The strain along [001] under uniaxial stress at which the mean nearest-neighbour distance of TaAl3 (I4/mmm) reaches 2.733 Å, within 0.001 Å, was sought by calculations at the PBE level with VASP. Calculations can be performed only at the following settings: -2, -1, 0, +1 and +2 %.

The starting point was 0 %, for which 2.728 Å was found. With the value below the target and only one run available, a second point was required. At +1 %, 2.724 Å was obtained. A linear estimate from the two most recent runs gives about −1.2 %. Since −1 % is the nearest available setting, it was used. The result was 2.733 Å. The target of 2.733 Å is thus met within the tolerance, and the search is ended after three runs.